## A screen of films that contain oxygen by maximum atomic spin moment

The candidates are 12 films that contain oxygen, and the target is a maximum atomic spin moment of 1.086 μB, within 0.100 μB. Calculations with PBEsol in SIESTA treat them one at a time. For each candidate, the mean nearest-neighbour distance is known from earlier calculations and appears in the following table.

```
candidate      crystal structure                     film  mean nearest-neighbour distance (Å)
SrNiO2(001)                 Cmcm                    3.7 Å                               1.9722
CrFeNiO3(001)                  –  13 Å, Cr at the surface                               2.0778
Mn2CoO3(110)                   –   9 Å, Co at the surface                               2.0279
FeNiCuO3(001)                  –  13 Å, Cu at the surface                               2.0241
Sr2CrO4(001)              I4/mmm                   19.1 Å                               2.0855
Cr2SeO3(100)                   –   9 Å, Se at the surface                               1.9274
Mn2CdO3(110)                   –   9 Å, Cd at the surface                               2.0862
Mn2FeO3(110)                   –   9 Å, Fe at the surface                               2.0568
Fe2NiO3(001)                   –  13 Å, Fe at the surface                               2.0582
MnO(110)                       –   9 Å, Mn at the surface                               2.1039
FeCoNiO3(001)                  –  13 Å, Co at the surface                               2.0615
VGeO4(010)                  Cmmm                   12.9 Å                               1.8638
```

Among films that contain oxygen, a larger mean nearest-neighbour distance mostly goes with a larger maximum atomic spin moment, according to earlier results. The search uses this trend to pick the next candidate.

The search opens with Sr2CrO4(001), at 1.760 μB. This is too high, so a crystal with a smaller mean nearest-neighbour distance is next: Fe2NiO3(001), with 2.0582 Å. It gives 3.713 μB. Against the rule of thumb, the value for Fe2NiO3(001) is further from the target than before. The mean nearest-neighbour distance is therefore not all that counts, and further candidates follow. A value that is too high calls for a smaller mean nearest-neighbour distance, so Cr2SeO3(100), whose mean nearest-neighbour distance is 1.9274 Å, is calculated next, giving 2.344 μB. With the result above the target, the search moves to a smaller mean nearest-neighbour distance and takes VGeO4(010) (1.8638 Å), which gives 1.054 μB. This crystal is the one sought, which ends the search after four runs.